# Finding the share of La replaced by Y that gives LaScO3 (Pnma) a chosen lattice parameter a

The target is a lattice parameter a of 5.7323 Å for LaScO3 (Pnma), within 0.0050 Å, and the variable to adjust is the share of La replaced by Y. Each run was a calculation with PBEsol in VASP. The calculations were limited to the settings 0, 25, 50, 75 and 100 %. Any answer therefore refers to one of these values rather than to a point in between.

At 50 %, the first calculation gives 5.7425 Å.

Since this is too high and a single run gives no direction, a second run followed at 75 %, giving 5.7180 Å. No setting gave a result within the tolerance. The target of 5.7323 Å lies between the results for 50 % and 75 %, which are neighbouring settings, but neither is close enough. The nearer of the two is 50 %, with 5.7425 Å, and a straight line between the two results reaches the target at about 60 %.